# Tuning the density of AgNO2 (Imm2) through the strain along [100] under uniaxial stress

The aim of this part of the work was to locate the strain along [100] under uniaxial stress for which the density of AgNO2 (Imm2) equals 4.918 g/cm³ within a tolerance of 0.005 g/cm³. The calculations were carried out with r2SCAN+D4 in VASP 6.6.1. Since runs are possible only at -1.2, 0, +1.2 and +2.4 %, the answer is restricted to these values.

An initial calculation at 0 % yields 4.946 g/cm³. It is known that stretching a crystal usually lowers its density. As the current result was too high, this pointed to +2.4 % as the next setting, and the run there gave 4.887 g/cm³. A straight line through the last two results reaches the target at about +1.1 %. The nearest available setting is +1.2 %, which gives 4.916 g/cm³. This is close enough to the target of 4.918 g/cm³ to fall within the tolerance, which ended the search.

The table below lists all of the runs described above in the order in which they were performed.

| strain (%) | density (g/cm³) |
|---|---|
| 0 | 4.946 |
| 2.4 | 4.887 |
| 1.2 | 4.916 |